### Screening crystals that contain indium by band gap

One at a time, candidates from 8 crystals that contain indium are calculated with optB88-vdW in VASP 6.6.1 until one shows a band gap of 3.604 eV, within 0.100 eV. The geometries come from an earlier relaxation with PBEsol. The candidates and their known mean atomic masses are as follows.

| candidate | mean atomic mass (u) |
|---|---|
| Al3InAu2 (Fmm2) | 98.28 |
| ScInSi2O7 (C2) | 29.81 |
| GaInSb2 (P3m1) | 107.02 |
| In3Ag5O4 (C2/m) | 78.98 |
| ScInN2 (C2/m) | 46.95 |
| In3Cu (Cu3Au type) | 102.00 |
| AlGaInN3 (Cm) | 42.26 |
| InF3 (R-3c) | 42.95 |

For crystals that contain indium, previous results indicate that the band gap is mostly smaller where the mean atomic mass is higher. The search uses this to select candidates.

The first candidate is In3Ag5O4, whose band gap comes out as 0.000 eV. The result is too low. The next candidate therefore has a lower mean atomic mass: ScInSi2O7, at 29.81 u, which gives 3.664 eV. It is thus the crystal that was looked for.